Finding the biaxial strain in the (001) plane that gives Mg2GeSnN4 (Pc) a chosen band gap

At what biaxial strain in the (001) plane does the band gap of Mg2GeSnN4 (Pc) reach 1.823 eV, within 0.007 eV? Calculations with PBEsol in VASP answer this. Only -1, 0, +1 and +2 % are open to calculation.

The first run, at 0 %, gives 1.797 eV.

That is too low. One run does not show which way to go, so we try +2 %. This gives 1.678 eV.

The direction was wrong. We turn to -1 %, on the other side, which gives 1.824 eV.

That is within the tolerance, so no further run is needed. Total: three runs.

For exactly 1.823 eV, interpolation suggests about -0.96 %.

Here are all the runs, in the order they were done.

```
strain (%)  band gap (eV)
0                   1.797
2                   1.678
-1                  1.824
```